### Choosing the thickness of a film with (100) faces for a target band gap in HfO2 (P4_2/nmc)

The task is to find the thickness of a film with (100) faces at which the band gap of HfO2 (P4_2/nmc) reaches 3.58 eV, within 0.04 eV. We answer this with PBE calculations in GPAW 26.7.0. All structures used here were first relaxed with PBEsol. Runs can only be done at the following settings: 5.3, 8.9, 12.4 and 16 Å.

The first run, at 16 Å, gives 3.69 eV.

The first run, at the outermost setting, gave a value that is too high. With that, the search can only move in one direction. Next comes 12.4 Å, with a result of 3.59 eV. This value is close enough to the target, and we stop after two runs.